# A target formation energy among crystals of space group P-3m1 that contain chlorine

This section looks for a crystal among 12 crystals of space group P-3m1 that contain chlorine whose formation energy is -1.1406 eV/atom, give or take 0.0300 eV/atom. Candidates are calculated one by one with PBE in VASP. The volume per atom of every candidate is already known from earlier calculations. The table below collects these values.

| candidate | volume per atom (Å³) |
|---|---|
| Cs2ZrWCl6 | 29.307 |
| Cs2HfWCl6 | 29.086 |
| Cs4NbBiCl12 | 37.054 |
| Rb2ZrWCl6 | 27.392 |
| RbAgCl2 | 28.494 |
| Cs3BrCl2 | 39.029 |
| Na2ZrWCl6 | 25.810 |
| Ag3Br2Cl | 23.910 |
| Cs4TaBiCl12 | 37.352 |
| Rb3BrCl2 | 33.757 |
| Cs4VBiCl12 | 34.575 |
| K3BrCl2 | 29.921 |

Looking at earlier results for crystals of space group P-3m1 that contain chlorine, a larger volume per atom usually comes with a lower formation energy. The search makes use of this.

First up is Cs2ZrWCl6, which gives -1.3401 eV/atom.

Too low, so a smaller volume per atom is called for. The next choice is Rb2ZrWCl6, at 27.392 Å³, and it yields -1.3180 eV/atom.

Since the result is below the target, the next candidate should have a smaller volume per atom. We pick Na2ZrWCl6 (25.810 Å³), which gives -1.1324 eV/atom.

This crystal fits the target of -1.1406 eV/atom, which ends the search.